This search covers 10 crystals that contain nitrogen. The goal is a minimum direct gap of 3.19 eV, within 0.07 eV. Each candidate is calculated in turn with r2SCAN+D3(BJ) in GPAW. Before these calculations, all structures had been relaxed with PBE+D3(BJ).

Each candidate has a known mean atomic mass. These values are listed here.

```
candidate  structure  mean atomic mass (u)
AlB5N6         P-6m2                 13.76
BaSiN2          P3m1                 48.36
SiPbN2          P3m1                 65.82
Al3GaB4N8       Pmm2                 19.12
Ga3Se3N        P-62m                 65.73
SiGeN2F2        Cmmm                 27.79
Al2PN          P-6m2                 24.74
LiH2N        P-42_1m                  5.74
MgSiN2           R3m                 20.10
AlGa5N6        P-6m2                 38.30
```

For crystals that contain nitrogen, earlier data link mean atomic mass and minimum direct gap in opposite directions. A higher mean atomic mass mostly comes with a smaller minimum direct gap. The search follows this link. The search starts with BaSiN2. The result is 1.59 eV. This is too low. So a crystal with a lower mean atomic mass is next: AlB5N6, with 13.76 u. It gives 3.21 eV. This crystal meets the target. No further candidates were checked.